## Search over biaxial strain in the (001) plane for a target strain normal to the plane of Sc2ZrAs2Se2 (Pmmm)

The strain normal to the plane of Sc2ZrAs2Se2 (Pmmm) was to be brought to 0.232 %, within 0.050 %, by choice of the biaxial strain in the (001) plane. The runs used LDA in GPAW 26.7.0. Runs were possible only at the following settings: -2, -1, +1 and +2 %.

The search began at +1 %, which gave -0.258 %. So far the value had been too low. It is known that a crystal that is stretched in a plane usually gets thinner across it. On that basis -2 % was chosen next, and it gave 0.533 %. From the last two runs, a linear estimate pointed to about -0.9 %. At -1 %, the nearest setting available, the result was 0.265 %. That met the target of 0.232 % within the tolerance, so the search stopped.